Target volume per atom: a search through crystals that contain palladium

The question was which of 12 crystals that contain palladium came to a volume per atom of 15.90 Å³, within 0.50 Å³. Candidates were calculated one after the other with PBEsol in VASP. The mean atomic mass of each candidate was already known:

| candidate | structure | mean atomic mass (u) |
|---|---|---|
| In3Ag2Au3Pd4 | P-3m1 | 131 |
| CoCu3Pd4O8 | R-3m | 50 |
| LaPd3 | Cu3Au type | 115 |
| Fe2Pd | Immm | 73 |
| Pd2Ge | P6_3/mmc | 95 |
| PdSb3 | Im-3 | 118 |
| LaPd2Sb2 | P4/nmm | 119 |
| BaPd2SbP | P4mm | 101 |
| SrZrPd2Bi2 | R3m | 135 |
| La2AuPdSi4 | Amm2 | 87 |
| Fe3Pd | P-3m1 | 68 |
| LiIn2Pd | Heusler | 86 |

Previous results for crystals that contain palladium had shown that the volume per atom was mostly larger where the mean atomic mass was higher. This was used to pick candidates.

Started with La2AuPdSi4, which gave 19.74 Å³.

Result too high. Moved to a lower mean atomic mass with Fe3Pd (68 u): 12.43 Å³.

A linear estimate gave a mean atomic mass of about 77 u for the target. Among the remaining crystals, Fe2Pd (73 u) came nearest. It gave 12.67 Å³.

Result too low. Moved to a higher mean atomic mass with LiIn2Pd (86 u): 17.26 Å³.

The search ended without a match. The results so far and the rule guiding the search indicated that the wanted crystal should have a mean atomic mass between 73 u and 86 u, but none of the untried candidates fell in that range. The closest result was that of LiIn2Pd, at 17.26 Å³.